**Selecting from crystals of four elements by density**

With PBEsol in GPAW 26.7.0, the density of 14 crystals of four elements is calculated in turn to find one within 0.30 g/cm³ of 4.75 g/cm³. The candidates and their known mean atomic mass are as follows:

```
candidate          mean atomic mass (u)
TaNb2VC4 (I-4m2)                  58.22
NbVPC (P-6m2)                     46.71
Ga2SbAsP2 (Imm2)                  66.35
Li4SiSnAs4 (Amm2)                 47.42
BeCdTeSe (P3m1)                   82.00
Ge4SnTe3Se2 (Cm)                  95.00
TiVCu3Pb3 (P4mm)                 113.88
Al3InCd2Se8 (C2)                  75.17
TaNbBi2O8 (Pm)                    68.32
NaLi2Y3S6 (C2/m)                  41.33
CsKSiF6 (F-43m)                   34.90
Hf2NbCN2 (I4mm)                   81.65
Al3NiCuRh (Amm2)                  51.02
GeSnTeSe (Amm2)                   99.48
```

For crystals of four elements, earlier results link a higher mean atomic mass to a higher density in most cases, which guides the choice of candidate.

1. The first result, for GeSnTeSe, is 6.30 g/cm³.
2. The value is too high, so BeCdTeSe is tried next for its lower mean atomic mass of 82.00 u. It gives 5.48 g/cm³.
3. Linear estimate from the last two results: a mean atomic mass of about 66.44 u. Next is Ga2SbAsP2, nearest at 66.35 u, giving 4.55 g/cm³.

This is the crystal that was looked for, and the search ends.